Using VASP and PBEsol, we search for the pressure at which Be4Te3Se (P-4m2) reaches a minimum direct gap of 1.69 eV within 0.01 eV. Calculations are available only at the following settings: 0, 2, 4 and 6 GPa.

To start, we try 0 GPa, which gives 1.73 eV.

Our first choice was an extreme setting, and it produced a value that is too high. Only one side of the range is left to search. Running 2 GPa gives 1.66 eV.

Both neighbours, 0 GPa and 2 GPa, miss the target of 1.69 eV, although it lies between their results. The nearer is 2 GPa, with 1.66 eV. By linear interpolation, the target would be met at about 1.1 GPa.